Using VASP 6.6.1 with PBEsol, runs at several settings were made to find the share of S replaced by Se at which the Debye temperature of PtS (rock salt) is 213.24 K, within 0.90 K. Only the settings 0, 25, 50 and 75 % were available for the runs.

The search begins at 0 %, where the result is 230.89 K. Run one used an end setting and came out too high. That leaves settings on one side only. Next is 25 %, which gives 224.48 K. A straight line through the last two runs reaches the target at about 69 %, so the next run was made at the nearest available setting, 75 %, which gives 213.74 K. This is close enough to the target of 213.24 K, so the search ended after three runs.